The goal is to find, among 13 films with (11-20) faces, a crystal whose electron affinity is 2.658 eV to within 0.100 eV. The electron affinity was computed with SCAN in VASP 6.6.1, candidate by candidate. The atomic positions and cells were relaxed with PBE first, and the calculations here were run on those structures. Earlier calculations give the following band gap for the candidates:

```
candidate          crystal structure                    film  band gap (eV)
Mg2PBr(11-20)                    R3m                  16.9 Å           1.23
BN(11-20)                   wurtzite                  10.2 Å           4.54
ScAlN2(11-20)                   R-3m                   9.2 Å           1.35
Cd5Te4S(11-20)                   R3m                   4.6 Å           2.21
InN(11-20)                         –  7 Å, In at the surface           0.67
GeSn2Te2Se(11-20)               P3m1                   8.7 Å           0.80
GaInSb2(11-20)                  P3m1                   9.1 Å           1.00
Ge(11-20)                   P6_3/mmc         4.1 Å, H-capped           2.90
Al2InAs3(11-20)                 P3m1                   8.3 Å           1.45
AlInAs2(11-20)                   R3m                   8.4 Å           1.48
LaLuO3(11-20)                   P3m1                   7.5 Å           3.32
LaCuSO(11-20)                  P-6m2                   8.0 Å           2.03
ScGaN2(11-20)                   P3m1                   8.5 Å           2.05
```

What helps here is that, in earlier results for films with (11-20) faces, a larger band gap has mostly come with a smaller electron affinity. So the band gap can guide which one to check.

Starting with GaInSb2(11-20), the calculated electron affinity is 3.909 eV.

Since the result is above the target, I picked a crystal with a larger band gap, Cd5Te4S(11-20) with 2.21 eV, and got 3.514 eV.

That's too high, so next is a crystal with a larger band gap: Ge(11-20), at 2.90 eV. It gives 2.686 eV.

This crystal fits 2.658 eV, which means the search is over after three runs.